The density of crystals of space group P3m1 that contain nitrogen compared with a target value

Using PBEsol in VASP, we calculate the density of 13 crystals of space group P3m1 that contain nitrogen one by one until one reaches 5.161 g/cm³, within 0.200 g/cm³.

The following table gives the known mean atomic mass of every candidate.

| candidate | mean atomic mass (u) |
|---|---|
| TaCrN2 | 65 |
| Ga3Sb3As2N4 | 65 |
| AlGa2SbN2 | 53 |
| MgCdNF | 42 |
| AlInSb4N6 | 59 |
| TaCrCN | 65 |
| AlIn7Sb5N3 | 93 |
| Y2Sc3BN6 | 34 |
| Ga4SbN3 | 55 |
| YGa4BN6 | 39 |
| Nb6WC2N5 | 60 |
| In4B4AsP3N4 | 45 |
| Al2GaInN4 | 37 |

To choose among the candidates, we use what earlier results for crystals of space group P3m1 that contain nitrogen show: a higher mean atomic mass mostly comes with a higher density.

The first calculation, for Nb6WC2N5, gives a density of 9.246 g/cm³. Because this is too high, we try Y2Sc3BN6, which has a lower mean atomic mass (34 u), and obtain 5.028 g/cm³. With this result the search is complete, and this is the crystal that was looked for.